# Finding the strain along [0001] under uniaxial stress that gives TiTaC2 (R-3m) a chosen mean nearest-neighbour distance

The question is which strain along [0001] under uniaxial stress brings the mean nearest-neighbour distance of TiTaC2 (R-3m) to 2.1799 Å, within 0.0008 Å. Runs with PBEsol in GPAW are used to find it. Runs could be carried out at -1, 0, +1 and +2 % and at no other setting.

At 0 %, the result is 2.1819 Å.

It is known that stretching a crystal usually moves its atoms apart. With the current value too high, this fixes the side on which the next setting lies. The run at −1 % gave 2.1780 Å. The settings −1 % and 0 % are adjacent in the available range. The target, 2.1799 Å, falls between their results. Neither result is within the tolerance, so no setting meets the target. The nearest result comes from −1 % and is 2.1780 Å. Linear interpolation between the two places the target at about −0.5 %.